Target maximum zone-centre phonon frequency without LO shift in crystals of two elements

Which of 10 crystals of two elements has a maximum zone-centre phonon frequency without LO shift of 944.9 cm⁻¹, within 10.0 cm⁻¹? We calculate the maximum zone-centre phonon frequency without LO shift for one candidate at a time with PBE+D3(BJ) in CP2K. Below is the volume per atom for each candidate. These values come from earlier calculations.

```
candidate	structure	volume per atom (Å³)
In2Se	I4/mmm	31.626
ZnS	P6_422	17.602
CaPb3	Cu3Au type	29.136
SrS	rock salt	27.237
CdO	P4_2/mnm	17.549
SrSi2	P6/mmm	21.784
CdO	rock salt	13.383
Ca2Si	Pnma	26.952
SiC	Pnnm	10.730
CaTl	CsCl type	28.164
```

For crystals of two elements, earlier results link the two properties. Those with a larger volume per atom mostly have a lower maximum zone-centre phonon frequency without LO shift. The next candidate is chosen on this basis. First candidate: In2Se. Result: 97.8 cm⁻¹. Too low. We pick a candidate with a smaller volume per atom, SiC (10.730 Å³). The result is 943.2 cm⁻¹. This is the crystal the search looked for.